Among 10 crystals of space group Pm, I looked for one with a mean nearest-neighbour distance of 1.65 Å, within 0.02 Å, calculating the mean nearest-neighbour distance with PET-OMat-S+D3(BJ) in UPET 0.3.1 for one candidate at a time. Below is the mean atomic mass of every candidate, which did not need to be calculated:

| candidate | mean atomic mass (u) |
|---|---|
| MnCdCu4Si2Se8 | 69 |
| Cd4TeSe2S | 96 |
| Sr2AlIn3S8 | 57 |
| Hg4Se3S | 134 |
| V3B3N8 | 21 |
| AlIn3As4 | 84 |
| Hf3GeSn2N8 | 68 |
| AlIn3P4 | 62 |
| AlIn3Sb4 | 107 |
| W4Te3Se5 | 126 |

The search was guided by a trend seen in earlier results for crystals of space group Pm, namely that a higher mean atomic mass mostly comes with a larger mean nearest-neighbour distance.

I began with MnCdCu4Si2Se8, whose mean nearest-neighbour distance came out as 2.35 Å. As the value was too high, I moved to V3B3N8, whose mean atomic mass of 21 u is lower. It gave 1.64 Å. That result identifies the crystal I was looking for, and no further candidates were examined.